The aim is the pressure at which the lattice thermal conductivity at 300 K of RbYS2 (R-3m) comes to 4.65 W/(m K), within 0.07 W/(m K). The runs use PET-OMAD-S in UPET. No setting other than 0, 0.5, 1 and 2 GPa can be run.

Starting at 0 GPa, the value is 4.13 W/(m K). Since the first run sat at the edge of the available settings and fell short of the target, the search can move in one direction only. 0.5 GPa comes next and yields 4.44 W/(m K). A straight line through the two latest results meets the target near 0.84 GPa, so the next run uses 1 GPa and gives 4.78 W/(m K). Between 0.5 GPa and 1 GPa the result crosses 4.65 W/(m K), yet neither setting falls within tolerance. The nearer of the two is 1 GPa, giving 4.78 W/(m K). Interpolating linearly between them gives about 0.81 GPa for the target.